Setting biaxial strain in the (001) plane to obtain a target strain normal to the plane for InTe (C2/m)

This search looked for the biaxial strain in the (001) plane that brought the strain normal to the plane of InTe (C2/m) to 1.4 %, with a tolerance of 0.3 %, using PBE+D3(BJ) in Quantum ESPRESSO. Runs were possible only at the following settings: -1.5, -0.75, +0.75 and +1.5 %.

Starting at −1.5 %, the calculated value was 3.1 %.

The run left the value too high. As a crystal that is stretched in a plane usually gets thinner across it, the setting was moved to −0.75 %, and the result was 1.5 %.

This value was accepted as within the tolerance, which ended the search.